PBE+U calculations in the unnamed plane-wave code, one candidate at a time, are used to find which of 10 crystals that contain calcium reaches a band gap of 2.6 eV within 0.2 eV. Each candidate's mean nearest-neighbour distance, taken from earlier calculations, is listed in the table.

```
candidate	structure	mean nearest-neighbour distance (Å)
SrCaZr2O6	Cmmm	2.192
CaLaMg4	F-43m	3.274
CaZnC2O6	R-3	1.489
CaCO3	R-3c	1.514
SrCaTi2O6	Cmmm	2.086
Ca2ZrTiO6	I4/m	2.082
CaMg4Sc	F-43m	3.170
SrCaHf2O6	Cmmm	2.182
SrCaTi2O6	Pmm2	2.035
CaYMg4	F-43m	3.223
```

Guided by earlier results, in which crystals that contain calcium with a larger mean nearest-neighbour distance mostly show a smaller band gap, the search proceeds accordingly.

SrCaTi2O6 (Cmmm) is tried first, with a band gap of 2.3 eV. Too low. A smaller mean nearest-neighbour distance is needed, so SrCaTi2O6 (Pmm2) (mean nearest-neighbour distance 2.035 Å) is calculated, giving 2.5 eV. This is the crystal sought, found after two runs.